The question is at what pressure the band gap of HC2 (P2_1/c) reaches 2.011 eV, to within 0.020 eV. It is answered by calculations with LDA in CP2K 2026.2. The crystal structures had been relaxed beforehand with HSE06+D3. Runs can only be done at 0, 2, 4 and 6 GPa. Nothing in between is available.

Starting at 0 GPa, the result is 2.507 eV. Value too high on the first run, at the limit of the range. With only one side left to try, 4 GPa is the obvious next step. It returns 2.135 eV.

By a linear estimate the target sits at about 5.3 GPa, so the next run is at the nearest available setting, 6 GPa. Result: 2.020 eV. That is within the tolerance of the target, so the search stops here after three runs.